The biaxial strain in the (100) plane required for the band gap of HfWO5 (Pm) to reach 0.25 eV, within a tolerance of 0.02 eV, is located by a series of PBE runs in CP2K. The search was confined to the discrete settings 0, +1, +2 and +3 %.

The first run, at 0 %, gives 0.70 eV. The value from the first run at an extreme setting was found to be too high, which left settings on one side only. +2 % was taken next and gave 0.37 eV. A linear estimate from the last two runs places the target near +2.7 %, so the closest available setting, +3 %, is used next and yields 0.24 eV. The target of 0.25 eV is thus met within the tolerance, and no further runs were required.